This search looks for a crystal with an elastic constant C33 of 134.4 GPa, within 20.0 GPa, among 14 crystals of space group P4/mmm. Each candidate in turn gets an r2SCAN calculation in the unnamed plane-wave code. The table below collects the mean nearest-neighbour distance of the candidates from earlier calculations.

| candidate | mean nearest-neighbour distance (Å) |
|---|---|
| ZrHfAsC | 2.5472 |
| Sn2SeS | 2.9609 |
| TaAl5CuW | 2.6670 |
| Cu2AgRh | 2.5934 |
| HfTiCO | 2.2058 |
| ZrVC2 | 2.2052 |
| GaAlAs2 | 2.6456 |
| Sc2InN3 | 2.2489 |
| Al4Ni3Ag | 2.4989 |
| AlCo2Mo | 2.4743 |
| AgRu3 | 2.6527 |
| TiMoC2 | 2.1579 |
| Ta3Nb | 2.8625 |
| HfVB2 | 2.2730 |

The search draws on earlier results for crystals of space group P4/mmm, which show that a larger mean nearest-neighbour distance mostly comes with a lower elastic constant C33.

1. For the first candidate, ZrVC2, the calculation yields an elastic constant C33 of 546.7 GPa.
2. This is too high, so the next candidate has a larger mean nearest-neighbour distance: Ta3Nb, at 2.8625 Å. It gives 265.5 GPa.
3. Too high, so we turn to Sn2SeS, whose mean nearest-neighbour distance of 2.9609 Å is larger. It gives 138.2 GPa.

This crystal is the one the search looks for, so the search ends here.